We looked for a crystal with a maximum zone-centre phonon frequency without LO shift of 199.08 cm⁻¹, within 20.00 cm⁻¹, among 8 crystals of space group P4/mmm that contain antimony. Each candidate was calculated in turn with PET-OMat-S in UPET 0.3.1.

Earlier calculations had already given the mean nearest-neighbour distance for every candidate. These values are collected below.

```
candidate  mean nearest-neighbour distance (Å)
BaTi2Sb2S                                 2.71
GaInSb2                                   2.99
K2NbSbO6                                  2.18
Ca6SbPN2                                  2.59
GaPb2SbO6                                 2.13
FeCo6Sb                                   2.49
InNi2Sb                                   2.77
FePd6Sb                                   2.76
```

For crystals of space group P4/mmm that contain antimony, earlier work had found that the maximum zone-centre phonon frequency without LO shift tended to be lower when the mean nearest-neighbour distance was larger. This served as a guide in choosing candidates.

The search began with FeCo6Sb, which gave 272.47 cm⁻¹. The result exceeded the target, and a candidate with a larger mean nearest-neighbour distance was chosen, Ca6SbPN2 at 2.59 Å. This gave 471.62 cm⁻¹. Against expectation, the result for Ca6SbPN2 lay further from the target, showing that the mean nearest-neighbour distance was not all that counted. Further candidates followed. As the value was above the target, GaInSb2 was calculated next, having a larger mean nearest-neighbour distance, 2.99 Å. It gave 145.54 cm⁻¹. As the value was below the target, FePd6Sb was calculated next, having a smaller mean nearest-neighbour distance, 2.76 Å. It gave 202.43 cm⁻¹. It was thus the crystal that had been looked for, with a result matching the target of 199.08 cm⁻¹.